Screening crystals that contain palladium by formation energy

Calculations with PBE in VASP 6.6.1 are run on one candidate at a time to find which of 11 crystals that contain palladium has a formation energy of -0.076 eV/atom, within 0.010 eV/atom. Earlier calculations supply the volume per atom of the candidates, and the table below gathers these values.

```
candidate           volume per atom (Å³)
Pd16SbPI2 (I-4)                    17.17
AuPd3 (Fm-3m)                      16.04
Cs2PdBiAs (Amm2)                   39.71
Pd3Rh (Cu3Au type)                 14.97
Al2CdPd (Heusler)                  16.82
Mn2ZnPd (P4/mmm)                   14.58
NaAgPdH4 (I-4m2)                   11.71
Mn3Ni4Pd (Cmmm)                    12.50
Co3PdSb8 (R-3)                     21.19
FeNiPdPt (Cmmm)                    13.69
Pd6Bi3SbSe4 (Cm)                   22.36
```

For crystals that contain palladium, earlier results show that the volume per atom and the formation energy mostly move in opposite directions, with a larger volume per atom usually meaning a lower formation energy. This pattern guided which candidates were tried.

The search starts with Al2CdPd, whose formation energy comes out at -0.151 eV/atom. The result is too low. A crystal with a smaller volume per atom is chosen next, namely Mn3Ni4Pd, with 12.50 Å³, and the calculation gives -0.071 eV/atom. With this the search ended, since this crystal meets the target of -0.076 eV/atom, after two runs in total.